The task is to find the shear strain between [110] and [001] that brings the mean nearest-neighbour distance of Ir (fcc) to 2.7103 Å within 0.0020 Å. I use PET-OMat-S in UPET for each run. Runs are only possible at 0, +1.5, +3 and +4.5 %.

The first run, at 0 %, gives 2.7381 Å. Starting from the extreme setting gave a value that is too high, so I move inward to +1.5 %. The result is 2.7236 Å.

A linear estimate from the last two runs puts the target at about +2.9 %. I use the nearest setting, +3 %, and obtain 2.7092 Å. With 2.7092 Å at +3 %, the target of 2.7103 Å is reached, after three runs in total.

All runs from the steps above are listed below in the order I made them.

```
strain (%)  mean nearest-neighbour distance (Å)
0                                        2.7381
1.5                                      2.7236
3                                        2.7092
```